Question: which of 16 crystals of space group F-43m has a maximum zone-centre phonon frequency without LO shift of 729.23 cm⁻¹, within 20.00 cm⁻¹? The maximum zone-centre phonon frequency without LO shift is calculated for one candidate at a time with PET-OMat-S in UPET. The table below lists the volume per atom of each candidate, taken from earlier calculations.

| candidate | volume per atom (Å³) |
|---|---|
| KEuHfCrO6 | 12.640 |
| CdAg2Pb | 22.355 |
| TaReW2 | 16.291 |
| ScHfNi4 | 13.653 |
| MnZnBe4 | 9.571 |
| ScTi4Ta | 18.694 |
| FeCoNi2 | 11.149 |
| BaSrMgReO6 | 13.196 |
| Co5CuTe8 | 21.550 |
| TiCo4W | 12.061 |
| FeCoPt2 | 14.142 |
| TiMnAlPt | 13.709 |
| Cu2PdSn | 15.256 |
| ZnFeCoSi | 12.062 |
| AlNiCuPt | 13.083 |
| MgAl4CoO8 | 9.757 |

As earlier results for crystals of space group F-43m show, a larger volume per atom usually means a lower maximum zone-centre phonon frequency without LO shift. Candidates are chosen with this in mind.

The first candidate is AlNiCuPt, and its maximum zone-centre phonon frequency without LO shift comes out as 280.81 cm⁻¹. Too low. Moving to a smaller volume per atom, the next candidate is MnZnBe4 (9.571 Å³), which gives 784.06 cm⁻¹. A straight line through the last two results puts the target at a volume per atom of about 9.954 Å³. Of the remaining candidates, MgAl4CoO8 comes nearest (9.757 Å³), and it gives 738.29 cm⁻¹. That matches the target of 729.23 cm⁻¹, and the search ends after three runs.